# Electron affinity among films with (010) faces

Calculations with HSE06@PBE in GPAW 26.7.0 are made, one candidate after another, to find which of 9 films with (010) faces reaches an electron affinity of 1.85 eV within 0.10 eV. Before these calculations, the structures were relaxed with a different method, PBEsol.

Earlier calculations provide the band gap for every candidate. These values are given in the following table.

| candidate | crystal structure | film | band gap (eV) |
|---|---|---|---|
| Y2HfGeO7(010) | Cm | 13.9 Å | 5.31 |
| InBiS3(010) | P2_1/m | 5.8 Å | 1.96 |
| Zn2CdHgS4(010) | Cm | 7.9 Å | 2.81 |
| LiYO2(010) | P2_1/c | 9.1 Å | 4.42 |
| SrSiN2(010) | P2_1/c | 7.3 Å | 2.97 |
| Na3AlGeSe(010) | Ima2 | 6.9 Å | 1.04 |
| Mg3ZnO4(010) | C2/m | 6.0 Å | 3.22 |
| Na2LiN3O6(010) | Imm2 | 5.1 Å | 4.41 |
| ZnCd2Te3(010) | Imm2 | 20.2 Å | 1.90 |

Within films with (010) faces, earlier calculations show that a smaller electron affinity mostly accompanies a larger band gap. Candidates are chosen with this in mind.

1. Starting with Zn2CdHgS4(010), one obtains an electron affinity of 3.90 eV.
2. Being too high, this result points to a crystal with a larger band gap. The choice falls on LiYO2(010) (4.42 eV), which yields 1.37 eV.
3. On a linear estimate from the two most recent results, the target corresponds to a band gap near 4.11 eV. The closest remaining candidate is Na2LiN3O6(010), at 4.41 eV. Its result is 1.92 eV.

Since this result is within the tolerance, the crystal in question is the one looked for.